Out of 11 crystals of space group C2, I looked for one with a formation energy of −1.4548 eV/atom, within 0.0900 eV/atom. Each candidate was calculated in turn using SevenNet-0 in SevenNet 0.13.0. The mean nearest-neighbour distance of each candidate is already known from earlier calculations and is listed in the table below.

| candidate | mean nearest-neighbour distance (Å) |
|---|---|
| In6BiSbAs2P2 | 2.6824 |
| AlB2BiO6 | 1.4885 |
| Pd7PtMo4 | 2.7130 |
| Mg2Ge2As3P | 2.4552 |
| Al2In2S5O | 2.2506 |
| GeSnO4 | 1.8267 |
| Si2SnO6 | 1.6680 |
| HfCoNiSi2 | 2.3676 |
| YScAl2N4 | 2.0773 |
| Sr5Zr3Si8 | 2.7003 |
| Ga2CuAgTe2Se2 | 2.5351 |

In earlier results for crystals of space group C2, the mean nearest-neighbour distance and the formation energy mostly rise together, with a larger mean nearest-neighbour distance going with a higher formation energy, and this guided the choice. I began with Ga2CuAgTe2Se2, which gives −0.3731 eV/atom. Since the result is too high, I moved to YScAl2N4, whose mean nearest-neighbour distance is smaller at 2.0773 Å, and this gives −1.3766 eV/atom. Since this is within the tolerance, the search ended here with the crystal that was being looked for, having needed two runs.